The aim is to find the share of Ga replaced by In at which the volume per atom of AlGa4As4P (Imm2) comes to 24.6 Å³, within 0.2 Å³. Calculations with PET-OMat-S in UPET 0.3.1 are used for this. Runs may be made at 0, 25, 50, 75 and 100 %. No other settings are possible.

Starting at 50 %, the result is 25.3 Å³. The value is too high, but a single run does not indicate the direction. A second run at 100 % gives 27.6 Å³.

Drawing a straight line through the last two results places the target at about 35 %. The run is made at 25 %, the nearest setting, and gives 24.2 Å³. Neither 25 % nor 50 % gives a result within the tolerance, although the target of 24.6 Å³ lies between them and no setting exists between the two. Of these, 25 % is closer, with 24.2 Å³. By a straight line between the two results, the target would be reached at about 34 %.